Which of 9 crystals of space group F-43m has a formation energy of 0.094 eV/atom, within 0.020 eV/atom? We calculate the formation energy for one candidate at a time with MS2 in VASP 6.6.1.

The table lists the mean nearest-neighbour distance of each candidate from earlier calculations.

```
candidate   mean nearest-neighbour distance (Å)
NaNdMgHg                                  3.261
KNdMgHg                                   3.463
AlCuAgPt                                  2.653
RbNdMgHg                                  3.546
Mg2AlTl                                   3.060
LiNdMgHg                                  3.154
Mg2TlCd                                   3.100
BaTiSnPbO6                                2.153
AlNiCuAg                                  2.565
```

The choice follows a trend seen in earlier results for crystals of space group F-43m. When the mean nearest-neighbour distance is larger, the formation energy is mostly higher too.

1. First we calculate Mg2TlCd. The formation energy is 0.026 eV/atom.
2. This is too low. So a crystal with a larger mean nearest-neighbour distance is next: LiNdMgHg, with 3.154 Å. It gives -0.168 eV/atom.
3. The result for LiNdMgHg does not follow the rule of thumb. So mean nearest-neighbour distance does not explain everything. The search continues. To bring the result up, KNdMgHg is calculated next, with a larger mean nearest-neighbour distance of 3.463 Å. It gives 0.095 eV/atom.

This is the one that was looked for. The search stops after three runs.